## Finding the share of Al replaced by B that gives AlN (wurtzite) the wanted density

The task is to find out at which share of Al replaced by B the density of AlN (wurtzite) equals 3.475 g/cm³, within 0.008 g/cm³, using calculations with LDA in SIESTA 5.4.2. We can only run the calculations at the following settings: 0, 25, 50, 75 and 100 %. Values in between are not available.

For a start, we try 75 %, which gives 3.493 g/cm³.
That is too high, and one run alone does not tell us which way to go, so we make a second run at 25 %. It gives 3.377 g/cm³.
Between 25 % and 75 % the value passes the target, so we run at 50 % next and get 3.451 g/cm³.
Between 50 % and 75 % there are no other settings to try, and the target of 3.475 g/cm³ falls between their results. Neither result is within the tolerance, though. The best we have is 75 %, at 3.493 g/cm³. A straight-line estimate puts the target at about 64 %.